The aim is to find the biaxial strain in the (001) plane at which the density of Cs2Ge2Br3Cl3 (Cm) reaches 4.08 g/cm³, within 0.01 g/cm³. Calculations with LDA in VASP 6.6.1 are used to answer this. Calculations are available only at the settings -1.2, 0, +1.2 and +2.4 %.

At 0 %, the first calculation yields 4.25 g/cm³.
At this stage the value was too high. It is known that stretching a crystal usually lowers its density. The search therefore turned to +1.2 %, and the result was 4.16 g/cm³.
From the last two runs, a linear estimate puts the target at roughly +2.3 %. At +2.4 %, the nearest setting available, the result is 4.08 g/cm³.
The result falls within the tolerance, which ends the search after three runs.